Finding the strain along [100] under uniaxial stress that gives TaNbCo6 (P4/mmm) a specified uniaxial stress

At which strain along [100] under uniaxial stress does the uniaxial stress of TaNbCo6 (P4/mmm) come to −3.805 GPa, within 0.400 GPa? Calculations with MACE-MPA-0, carried out in MACE, are used to answer this. A run may be performed at each of the settings -2, -1, +1 and +2 %, but at no other setting.

Starting at −1 %, the calculation gives −2.089 GPa. With the value too high, the choice of the next setting follows from physics: more stretching needs more tensile stress. The run at −2 % gives −4.015 GPa. The result agrees with the target of −3.805 GPa within the tolerance, so the search is complete after two runs. By interpolation between the runs, a value of exactly −3.805 GPa corresponds to about −1.89 %.